**Matching a set ionisation energy within a group of films that contain zinc**

The task is to find a crystal among 9 films that contain zinc whose ionisation energy is 7.59 eV. A deviation of 0.09 eV is allowed. We calculate one candidate after another with r2SCAN in the unnamed plane-wave code. We start from known values. The table shows the band gap of each candidate, taken from earlier calculations.

```
candidate             crystal structure                     film  band gap (eV)
ZnTe(110)                   zinc blende                   17.3 Å          2.065
Mg2Zn2SeS3(11-20)                  P3m1                    9.9 Å          3.026
ZnCdO2(11-20)                      P3m1                   10.1 Å          0.988
Mg2ZnCdSe4(100)                   I-42m                   11.8 Å          0.920
Mg2Zn2CdTe5(010)                   Imm2                    4.4 Å          2.551
ZnSnO3(001)                        C2/m                   11.8 Å          2.229
Zn7Al7Sb2P5S7(11-20)                  –  13 Å, Sb at the surface          1.907
MgZn4O5(100)                       C2/m                    4.3 Å          0.207
BaZnF4(010)                      Cmc2_1                   14.6 Å          5.407
```

Earlier data on films that contain zinc help here. In these, the ionisation energy is mostly higher where the band gap is larger. This tells us which candidate to try. The first candidate is ZnTe(110). Its ionisation energy comes out as 5.40 eV. We are below the target. Next is BaZnF4(010), with a larger band gap of 5.407 eV. Its result is 7.54 eV. This crystal meets the tolerance. The search ends after two runs.